I want to find, among 15 films with (001) faces, one with an electron affinity of 3.342 eV, within 0.100 eV. I compute the candidates one after another with r2SCAN in GPAW. I took the crystal structures from a previous relaxation with PBE.

The table below lists the band gap of each candidate, taken from earlier calculations.

| candidate | crystal structure | film | band gap (eV) |
|---|---|---|---|
| Rb5H4Cl(001) | I4/mmm | 9.3 Å | 3.1 |
| Ge(001) | diamond | 13.0 Å, H-capped | 1.0 |
| GeO2(001) | P4_12_12 | 11.0 Å | 2.6 |
| KF(001) | rock salt | 16.3 Å | 6.0 |
| CdSe2(001) | Pa-3 | 13.5 Å | 1.0 |
| CaMgS2(001) | – | 10 Å, Ca at the surface | 3.1 |
| MgCdS2(001) | – | 10 Å, Cd at the surface | 0.8 |
| NaBr(001) | rock salt | 15.1 Å | 5.0 |
| CsGaS2(001) | C2/c | 16.6 Å | 3.1 |
| GeSn(001) | Pmma | 6.3 Å, H-capped | 0.8 |
| Si(001) | diamond | 13.7 Å, H-capped | 1.2 |
| AgBr(001) | rock salt | 8.8 Å | 1.5 |
| TiO2(001) | P4_2/mnm | 5.9 Å | 3.1 |
| HfCdO3(001) | C2/m | 21.2 Å | 3.0 |
| SnSe(001) | rock salt | 12.0 Å | 0.7 |

For films with (001) faces, earlier results show the band gap and the electron affinity mostly moving in opposite directions: a larger band gap, a smaller electron affinity. I choose the candidates with this in mind.

My first calculation is for Si(001). It gives 3.834 eV. With the result above the target, I go to a larger band gap and calculate AgBr(001) (1.5 eV). It gives 4.245 eV. The result for AgBr(001) went against the expected direction, so the band gap is not all that matters. I carry on with the search. With the result above the target, I go to a larger band gap and calculate HfCdO3(001) (3.0 eV). It gives 3.386 eV. The result is close enough to 3.342 eV, so this crystal is my answer.